Finding a crystal with a given ionisation energy among films that contain nitrogen

A crystal with an ionisation energy of 5.30 eV, within 0.10 eV, was sought among 8 films that contain nitrogen. The ionisation energy was calculated for one candidate after another with HSE06 in VASP. The crystal structures had been relaxed with PBEsol before these calculations were made. The table below gives the band gap for each candidate, as obtained in earlier calculations.

```
candidate         crystal structure                    film  band gap (eV)
AlN(10-10)                 wurtzite                  10.8 Å            3.9
AlBN2(11-20)                   P3m1                   4.3 Å            3.1
ScGaN2(11-20)                  P3m1                   5.0 Å            2.6
YAl2N3(110)                  Cmc2_1                  15.0 Å            3.0
KLi3Mg4N4(101)                    –  12 Å, K at the surface            0.4
BN(10-10)                  wurtzite                  13.2 Å            5.3
Lu3InN4(010)                   C2/m                   8.3 Å            1.3
Ge15Sb2N18(0001)                  –  8 Å, Sb at the surface            1.3
```

The candidates were chosen with the help of earlier results for films that contain nitrogen, in which a larger band gap mostly goes together with a higher ionisation energy. The search was started with BN(10-10), which gave 7.30 eV. Too high a result was obtained, and the next candidate, YAl2N3(110), was picked for its smaller band gap of 3.0 eV. Its result is 4.46 eV. From a straight line through the last two results, a band gap of about 3.7 eV would be needed. AlN(10-10), with 3.9 eV, is the closest of those left and gave 6.50 eV. By a linear estimate through the last two results, the target lies at a band gap of about 3.4 eV. Among the remaining candidates, AlBN2(11-20) is closest, at 3.1 eV, and gave 5.73 eV. No crystal meeting the criteria was identified in four runs. A band gap in the range 3.0 eV to 3.1 eV is indicated by the results and by the rule used for the search, but no candidate that has not yet been tried lies in that range. The best result, 5.73 eV, was obtained for AlBN2(11-20).